# Searching over the biaxial strain in the (001) plane for a chosen minimum direct gap of Ba2TiSnO6 (P4/mmm)

To find the biaxial strain in the (001) plane at which the minimum direct gap of Ba2TiSnO6 (P4/mmm) comes to 1.73 eV (within 0.01 eV), I ran LDA calculations in SIESTA. Structures came from an earlier relaxation with PBE. Keep in mind that calculations could only be done for -1, -0.5, 0, +0.5 and +1 %.

The first run, at 0 %, gives 1.64 eV. The result falls short, but one point can't tell which way to move. At -0.5 %, the second run gives 1.69 eV. Based on a straight line through the previous two runs, about -0.90 % should do it. Running at -1 %, the nearest option, gives 1.73 eV. With that, the target is met within tolerance and no further runs are needed.